**Target bulk modulus among crystals that contain germanium**

Among 9 crystals that contain germanium, a crystal with a bulk modulus of 70 GPa, within 4 GPa, is sought. Each candidate is calculated in turn with PET-OMat-S using UPET.

Previously calculated values of volume per atom are as follows.

\begin{tabular}{lrr}
\hline
candidate & structure & volume per atom (Å³) \\
\hline
Si7Ge2Pb & R3m & 22.8 \\
Zr2Ti2Si5Ge3 & C2 & 16.2 \\
Ru2SiGe & Pmn2\_1 & 14.3 \\
Si4GeSn5 & R3m & 28.2 \\
Si2Ge3Sn & I-4m2 & 24.4 \\
CoGe & P2\_13 & 12.5 \\
YbNi2SiGe & I4mm & 15.2 \\
PdWGe2 & P2\_1 & 15.8 \\
V2GePb & Pmmm & 17.4 \\
\hline
\end{tabular}

As a guide, earlier data on crystals that contain germanium show that the bulk modulus is mostly lower for those whose volume per atom is larger.

The first candidate is PdWGe2, with a calculated bulk modulus of 152 GPa. The result is too high. The next candidate, Si2Ge3Sn, has a larger volume per atom (24.4 Å³) and gives 60 GPa. The linear estimate from the last two results is a volume per atom of about 23.5 Å³. Si7Ge2Pb, with 22.8 Å³, is the nearest remaining candidate. Its result is 69 GPa. The result agrees with the target of 70 GPa within the tolerance. The search ends with this crystal.